The question considered here is which strain along [010] under uniaxial stress gives Y6ScGaN8 (C2/m) a density of 6.00 g/cm³, to within 0.01 g/cm³. It is answered with PBEsol calculations carried out in Quantum ESPRESSO. The set of settings at which calculations were possible is limited to -3, -1.5, 0, +1.5 and +3 %.

The starting point is 0 %, for which the calculation returns 5.91 g/cm³. Given that the present result is too low, and given that stretching a crystal usually lowers its density, the appropriate next setting is -1.5 %. It gives 5.96 g/cm³. A straight line through the last two results reaches the target at about -2.7 %. The nearest available setting is -3 %, which gives 6.00 g/cm³. The result is therefore within the tolerance, and the search concludes.